The question was which of 10 crystals of space group P3m1 that contain sulfur had a minimum direct gap of 1.04 eV, within 0.05 eV. The minimum direct gap was calculated for one candidate at a time with PBE in GPAW 26.7.0. For each candidate, the volume per atom from earlier calculations is collected in the table below.

```
candidate   volume per atom (Å³)
Zn5HgS6                    21.19
Mg4TeSeS2                  26.56
MgCd3Se2S2                 27.03
ZnCd2S3                    23.91
Cd3SeS2                    27.06
BeCd3Se2S2                 24.60
Be3CdSe2S2                 18.57
Zn2BeSeS2                  19.34
Cd3HgSe2S2                 27.99
Zn6Se5S                    22.97
```

Earlier results for crystals of space group P3m1 that contain sulfur showed that those with a larger volume per atom mostly had a smaller minimum direct gap, and this guided the choice of candidates.

First, Cd3HgSe2S2 was calculated, with a result of 0.25 eV. The result was too low. A candidate with a smaller volume per atom was therefore chosen, Zn6Se5S at 22.97 Å³, and it gave 1.24 eV. Based on a linear estimate from the last two results, the target corresponded to a volume per atom of about 23.98 Å³. Next came ZnCd2S3, the nearest remaining candidate (23.91 Å³), which gave 1.16 eV. The last two results, joined by a straight line, pointed to a volume per atom of about 25.32 Å³. The nearest remaining candidate, BeCd3Se2S2 with 24.60 Å³, gave 1.01 eV. This was the crystal that had been sought, and the search ended there.